# Locating a wanted elastic constant C11 among crystals that contain praseodymium

The elastic constant C11 of 10 crystals that contain praseodymium is calculated one by one with MACE-MPA-0 in MACE 0.3.16 until one comes within 8.0 GPa of 406.3 GPa.

The table below collects the volume per atom of the candidates, as found in earlier calculations.

| candidate | structure | volume per atom (Å³) |
|---|---|---|
| La3PrCl4O4 | I4mm | 19.4 |
| PrMg2Cd | Heusler | 24.1 |
| PrP | rock salt | 26.3 |
| PrTiSO2 | P4/mmm | 15.1 |
| PrMg3 | Fm-3m | 25.4 |
| PrMn2Ge2C | P4/mmm | 15.0 |
| PrMgCd2 | Heusler | 25.0 |
| PrB6 | Pm-3m | 10.4 |
| PrPd2Sb2 | I4/mmm | 23.0 |
| PrCd3 | Fm-3m | 24.6 |

Since earlier results for crystals that contain praseodymium show that those with a larger volume per atom mostly have a lower elastic constant C11, the volume per atom of each candidate offered a guide to where its elastic constant C11 would lie. The first result is that of PrPd2Sb2: 100.5 GPa. The result lies below the target. The next candidate therefore has a smaller volume per atom: PrB6, at 10.4 Å³, which gives 402.3 GPa. This crystal is the one that was looked for, and the search ends after two runs.